## Longitudinal speed of sound among crystals of three elements

Target: longitudinal speed of sound of 3.914 km/s, tolerance 0.100 km/s, among 11 crystals of three elements. Longitudinal speed of sound is computed per candidate, using PET-MAD-S 1.6 in UPET. Mean nearest-neighbour distance of the candidates, from earlier calculations:

```
candidate     structure  mean nearest-neighbour distance (Å)
Al7AsP6              Cm                                2.376
TaNbAs2              Pc                                2.617
ScAuSn     half-Heusler                                2.798
YPdBi      half-Heusler                                2.894
Ga5P4N             Imm2                                2.203
CaLiMg2          P4/mmm                                3.132
GeSn2Pb           P-4m2                                2.753
Al5As2P3          I-4m2                                2.401
In5Sb3P2            R3m                                2.663
Mg3SbAs            P2/m                                2.733
ZnCdTe2           I-42d                                2.698
```

Among crystals of three elements, earlier results link a larger mean nearest-neighbour distance to a lower longitudinal speed of sound in most cases. The search uses this to pick the next candidate.

Starting point Mg3SbAs, result 4.431 km/s. This is too high, so a crystal with a larger mean nearest-neighbour distance comes next: YPdBi, whose mean nearest-neighbour distance is 2.894 Å. It gives 3.859 km/s. Match found after two runs: this is the crystal that was sought.